At which biaxial strain in the (001) plane does the in-plane stress of SnTe (rock salt) reach 2.5 GPa, within 0.3 GPa? This question is answered by calculations with WC in SIESTA. The setup permits calculations at -2, -1, +1 and +2 %, and no other values can be chosen.

A first calculation is made at -2 %. The result is -3.3 GPa. The value obtained so far is too low. Since more stretching needs more tensile stress, the next run uses +1 %, which gives 1.3 GPa. According to a straight line through the last two points, the target lies at roughly +1.8 %. At +2 %, the nearest available setting, the value is 2.5 GPa. With this value the target of 2.5 GPa is met within the tolerance, and the search is finished.

The table below lists all runs described above, in the order in which they were carried out.

```
strain (%)  in-plane stress (GPa)
-2                           -3.3
1                             1.3
2                             2.5
```